Tuning the in-plane stress of TiH2 (I4/mmm) by biaxial strain in the (001) plane

At which biaxial strain in the (001) plane does the in-plane stress of TiH2 (I4/mmm) reach 1.9 GPa, within 0.3 GPa? We answered this with calculations using r2SCAN in VASP. The available runs are restricted to -1.6, -0.8, +0.8 and +1.6 %, and intermediate settings were not computed.

We started at +1.6 %, which gives 3.6 GPa. It is known that more stretching needs more tensile stress. As the value so far is too high, the search turned to +0.8 %, where the result was 1.7 GPa. This lies within the tolerance around the target of 1.9 GPa, so the search ends after two runs.